The search covers 13 single layers. The goal is a band gap of 2.281 eV, within 0.070 eV. One by one, candidates get an SCAN calculation in VASP.

For each candidate, the mean nearest-neighbour distance comes from earlier calculations. They are listed here.

| candidate | mean nearest-neighbour distance (Å) |
|---|---|
| PtSe2 | 2.491 |
| BiSbTe2Se | 2.992 |
| MgGe2SnO4 | 2.019 |
| MgGe3O4 | 1.993 |
| MgSn3O4 | 2.063 |
| GaTlSeS | 2.531 |
| GaTe | 2.544 |
| PtSnSe4 | 2.536 |
| Sc2Te2Se | 2.792 |
| HfIN | 2.424 |
| InI | 3.178 |
| ZnCl2 | 2.455 |
| HfBrN | 2.364 |

Earlier results for single layers show a pattern. Those with a larger mean nearest-neighbour distance mostly have a smaller band gap. This guides the choice of the next candidate.

First up is PtSe2, with a band gap of 1.692 eV. To bring the value up, we need a smaller mean nearest-neighbour distance. HfBrN has 2.364 Å and gives 2.296 eV. This crystal is the one that was sought, and the search stops.